Our aim is a shear modulus of 187.59 GPa for Re (hcp), within 0.60 GPa. The setting to vary is the pressure, and each run is a PBEsol calculation in VASP. Runs can be done at 0, 2, 4 and 8 GPa, but not at any setting in between or beyond.

A first calculation at 0 GPa yields 184.43 GPa. Starting at one end of the range gave a value below what we want. From here the search can only go one way, so we try 2 GPa. The result is 187.34 GPa. That meets the target of 187.59 GPa. The search is complete after two runs.